### Finding the share of In replaced by Ga that gives In4SbP3 (P-43m) a target volume per atom

The task is to find the share of In replaced by Ga that gives In4SbP3 (P-43m) a volume per atom of 24.029 Å³, to within 0.300 Å³. The runs use LDA in the unnamed code. Calculations are available only at the following settings: 0, 25, 50, 75 and 100 %.

At 100 %, the result is 21.440 Å³. Starting at an extreme setting gave a value below the target. The remaining candidates therefore all lie on one side, and 50 % is tried next. The result is 24.004 Å³. That falls within the tolerance, which ends the search. It took two runs in total.